## Setting the maximum zone-centre vibration frequency of CaS (rock salt) through the share of Ca replaced by Pb

I search for the share of Ca replaced by Pb that gives CaS (rock salt) a maximum zone-centre vibration frequency of 215.9 cm⁻¹, within 7.0 cm⁻¹. The runs use PET-OMAD-S in UPET. I can run the calculations at 0, 25, 50, 75 and 100 % and at no other settings.

At 0 %, the first run comes out at 247.9 cm⁻¹. The first run was made at an extreme of the available settings, and the value obtained was too high. Only the settings on one side therefore remain, and 50 % is taken next. It gives 188.3 cm⁻¹.

From the last two runs, a linear estimate gives about 27 %. The nearest available setting is 25 %, and there I get 216.2 cm⁻¹. It falls within the tolerance, which ends the search after three runs.